Pressure required for a target band gap in RbPbI2Br (P4/mmm)

The question here is at which pressure the band gap of RbPbI2Br (P4/mmm) reaches 1.04 eV, within 0.03 eV. Calculations with SCAN in VASP are used to answer it. Runs are possible at 0, 1, 2 and 3 GPa and at no other setting.

The search begins at 0 GPa. The result is 1.55 eV.

The starting setting sat at the edge of what is available, and the value it produced is too high. That leaves only settings on one side. Running 1 GPa next gives 1.37 eV.

From the last two runs, a linear estimate places the target near 2.8 GPa. The run at 3 GPa, the nearest available setting, gives 1.05 eV.

That result is close enough to 1.04 eV, and the search stops.